The aim of this search is to identify, among 15 films with (11-20) faces, one whose electron affinity equals 3.99 eV to within 0.09 eV. Each candidate was calculated individually with CP2K at the PBE+D4 level. The structures employed here were taken from earlier relaxations performed with PBE.

The table below gives the band gap of each candidate, taken from earlier calculations.

```
candidate	crystal structure	film	band gap (eV)
TeO3(11-20)	R-3c	10.1 Å	0.16
Al5As3P2(11-20)	R3m	4.0 Å	2.12
Al4SbAs2P(11-20)	–	8 Å, Sb at the surface	0.98
ZnCdO2(11-20)	P3m1	5.2 Å	1.15
AlGa3SbAs3(11-20)	P3m1	4.1 Å	1.72
Sb(11-20)	R-3m	6.6 Å	0.29
BaMg2P2(11-20)	P-3m1	8.8 Å	1.49
CuSi2P3(11-20)	P3m1	3.7 Å	0.85
MgHg2SeS2(11-20)	P3m1	4.3 Å	2.14
GaBPN(11-20)	R3m	6.4 Å	1.25
HgCdSe2(11-20)	P3m1	4.4 Å	1.90
BaCd2Sb2(11-20)	P-3m1	4.9 Å	1.13
ZnHgTeSe(11-20)	R3m	4.4 Å	1.83
Al4GaP5(11-20)	R3m	5.8 Å	0.44
Al8BiSbAs4P2(11-20)	–	8 Å, Bi at the surface	0.93
```

Previous results for films with (11-20) faces show a general tendency for the electron affinity to be smaller when the band gap is larger, and candidates were chosen with this in mind.

The calculation for ZnCdO2(11-20), the first candidate, gives 4.67 eV. The value lies above the target. The next candidate, GaBPN(11-20), has a larger band gap of 1.25 eV and yields 4.02 eV. This is the crystal sought, identified after two runs.